Here 9 crystals of space group P3m1 are screened for a Fermi velocity of 3.6 ×10⁵ m/s, within 0.3 ×10⁵ m/s. The Fermi velocity of each candidate is computed separately with SCAN in VASP 6.6.1. The table below gives the known mean atomic mass for every candidate.

```
candidate  mean atomic mass (u)
NbWMo                       124
NiAuSnSb                    124
AgRhRu2                     103
TaWN2                        98
EuSnN2                       75
EuGeN2                       63
InNiAuSn                    122
ZrWC                         96
EuSiN2                       52
```

The choice of candidates rests on earlier results for crystals of space group P3m1. In these, the Fermi velocity is mostly higher where the mean atomic mass is higher.

TaWN2 is calculated first. The result is 2.8 ×10⁵ m/s. A result that is too low calls for a higher mean atomic mass. The candidate AgRhRu2 has 103 u. It yields 3.8 ×10⁵ m/s. The result meets the target of 3.6 ×10⁵ m/s within the tolerance. This crystal is the one sought, and the search ends after two runs.